Find the share of Mo replaced by Ta at which Mo (bcc) has a mean nearest-neighbour distance of 2.8423 Å, within 0.0070 Å. The runs use PBEsol in VASP. We may compute the crystal at 0, 25, 50, 75 and 100 % and at no other setting.

Start at 50 %: the result is 2.7685 Å. This is too low, and one run cannot show which way to go, so a second run is made at 0 %. It gives 2.7121 Å. The last step went the wrong way, so the next run is at 75 %, on the other side. It gives 2.8042 Å. Still short of the target in the right direction, we move further to 100 %. It yields 2.8425 Å. This lies within the tolerance, so the search ends after four runs.